Here we search 10 crystals of three elements for an elastic constant C11 of 137.84 GPa within 10.00 GPa. We run SevenNet-0+D3(BJ) calculations in SevenNet 0.13.0, one candidate after the other. From earlier calculations we already know the mean nearest-neighbour distance of every candidate. These values are collected in the following table.

```
candidate         mean nearest-neighbour distance (Å)
Al2AsP (P-4m2)                                  2.386
Sc3AlO6 (R3)                                    1.979
TiSnS4 (P3m1)                                   2.496
LaNdO3 (P3m1)                                   2.403
In4BiSb3 (P-4m2)                                2.847
Bi5SbSe6 (P3m1)                                 2.915
Al3As2P (I-4m2)                                 2.409
Lu4Ti3O12 (R-3)                                 1.995
AlGa4As5 (R3m)                                  2.455
Zn2PbO4 (spinel)                                2.115
```

The search is guided by a trend seen in earlier results for crystals of three elements, where a larger mean nearest-neighbour distance mostly goes with a lower elastic constant C11. The first candidate is Lu4Ti3O12, and its elastic constant C11 comes out as 347.89 GPa. Too high. We therefore choose TiSnS4, with a larger mean nearest-neighbour distance of 2.496 Å, and obtain 117.76 GPa. Drawing a straight line through the two latest results, we expect the target at a mean nearest-neighbour distance of about 2.452 Å. We take AlGa4As5, at 2.455 Å, and obtain 107.68 GPa. This is a reminder that mean nearest-neighbour distance is only a guide. The result for AlGa4As5 went the wrong way, and the search goes on. To bring the result up, we pick a crystal with a smaller mean nearest-neighbour distance, namely Al2AsP at 2.386 Å. The calculation gives 134.21 GPa. This crystal meets the target of 137.84 GPa within the tolerance, so it is the one we were looking for. The search took four runs.